The question here is which of 12 crystals of space group C2/m that contain chlorine has a minimum optical phonon frequency of 92 cm⁻¹, within 3 cm⁻¹. The minimum optical phonon frequency is calculated with PBE+D3(BJ) in VASP 6.6.1, one candidate at a time. We begin from the mean nearest-neighbour distance of each candidate, known from earlier calculations and shown in the table below.

```json
[
  {"candidate": "CaMg2Cl6", "mean nearest-neighbour distance (Å)": 2.52},
  {"candidate": "Mg2CdCl6", "mean nearest-neighbour distance (Å)": 2.52},
  {"candidate": "Cd2HgCl6", "mean nearest-neighbour distance (Å)": 2.66},
  {"candidate": "LiBiCl4", "mean nearest-neighbour distance (Å)": 2.63},
  {"candidate": "ZnCdCl4", "mean nearest-neighbour distance (Å)": 2.51},
  {"candidate": "BiCl3", "mean nearest-neighbour distance (Å)": 2.74},
  {"candidate": "MgCdCl4", "mean nearest-neighbour distance (Å)": 2.54},
  {"candidate": "CuCl2", "mean nearest-neighbour distance (Å)": 2.28},
  {"candidate": "HgH4C4N2Cl2", "mean nearest-neighbour distance (Å)": 1.48},
  {"candidate": "ZnCd2Cl6", "mean nearest-neighbour distance (Å)": 2.55},
  {"candidate": "CaCdCl4", "mean nearest-neighbour distance (Å)": 2.68},
  {"candidate": "MgZnCl4", "mean nearest-neighbour distance (Å)": 2.48}
]
```

Earlier results help here. Among crystals of space group C2/m that contain chlorine, those whose mean nearest-neighbour distance is larger mostly have a minimum optical phonon frequency that is lower, and this guides the choice.

1. Starting with MgCdCl4, we obtain 69 cm⁻¹.
2. The result is too low. Following the rule of thumb, we pick CuCl2, which has a smaller mean nearest-neighbour distance of 2.28 Å, and obtain 92 cm⁻¹.

That settles the search: this crystal is the one that was looked for.